This search looks for the biaxial strain in the (10-10) plane that brings the density of AlIn3O6 (R3) to 6.62 g/cm³. A deviation of up to 0.02 g/cm³ is accepted. All runs use MACE-MPA-0 in MACE 0.3.16. Calculations could be carried out at -2.4, -1.2, 0, +1.2 and +2.4 % and at no other settings.

At 0 %, the calculation yields 6.52 g/cm³.
The value obtained so far is too low. Since stretching a crystal usually lowers its density, the search moves to -1.2 %. This run gives 6.62 g/cm³.
The result falls within the tolerance. In total, the search took two runs.